## Crystals that contain gallium with a given formation energy

For 15 crystals that contain gallium, the question is which one has a formation energy of −0.581 eV/atom within 0.100 eV/atom. Runs use PBEsol with the unnamed code, one crystal at a time. The table lists the volume per atom of every candidate, taken from earlier calculations.

```
candidate     structure  volume per atom (Å³)
GaBSb2              R3m                 22.92
YGaO3              C2/m                 13.39
AlGa3In2N6         P3m1                 12.55
GaFe3        Cu3Au type                 11.65
ScGaSiGeO7           P1                 11.30
Ga2SbAsP2          Imm2                 22.32
Al2Ga3InP6           C2                 21.03
Ga3Co2Ir         P4/mmm                 12.26
AlGaIn2As4           Cm                 25.30
LiGa              Fd-3m                 14.55
Ga2InBi3N6         P3m1                 16.16
Ga2Cu2SeS3           C2                 19.02
Ga2BiSb             R3m                 30.09
ScAl2Ga3P6         P3m1                 21.06
ScGa4In3O12        C2/m                 11.41
```

The candidates are crystals that contain gallium. Earlier results for crystals that contain gallium indicate that a larger volume per atom mostly comes with a higher formation energy, and this guides which candidate is tried.

1. First candidate: Ga2BiSb, giving −0.026 eV/atom.
2. Above target, so a smaller volume per atom is needed. AlGaIn2As4, at 25.30 Å³, gives −0.271 eV/atom.
3. By linear estimate from the last two results, the target lies near a volume per atom of 19.24 Å³. The closest remaining candidate, Ga2Cu2SeS3 at 19.02 Å³, gives −0.578 eV/atom.

The value lies within the tolerance, so this crystal is the answer to the search.